### A search over crystals of three elements for a set lattice thermal conductivity at 300 K

This example searches among 13 crystals of three elements. The goal is a lattice thermal conductivity at 300 K of 6.0 W/(m K), within 0.5 W/(m K). Each run calculates one candidate with PBEsol in the unnamed plane-wave code. Each candidate's Debye temperature is known from earlier calculations and is shown in the table.

```
candidate	elastic Debye temperature (K)
CaIn2O4 (spinel)	367
Ga7Sb6As (R3m)	262
Cu2GeTe3 (Imm2)	220
GaIn6Sb7 (R3m)	200
MgHgTe2 (P3m1)	148
Zr3Ge3N8 (R-3m)	519
Cd5Se4S (R3m)	189
In2SbAs (P3m1)	208
PtSnS4 (Imma)	267
MgSiO3 (R3c)	991
CuSi2P3 (Imm2)	523
Ga7InSb8 (F-43m)	236
CdPbAs2 (I-42d)	183
```

Among crystals of three elements, a higher Debye temperature mostly goes with a higher lattice thermal conductivity at 300 K. This is known from earlier results, and it guides our choice.

First we calculate CaIn2O4. This gives 13.8 W/(m K). The value exceeds the target. Next is CdPbAs2, with a lower Debye temperature, namely 183 K. The calculation gives 6.5 W/(m K). This is the crystal sought. We found it after two runs.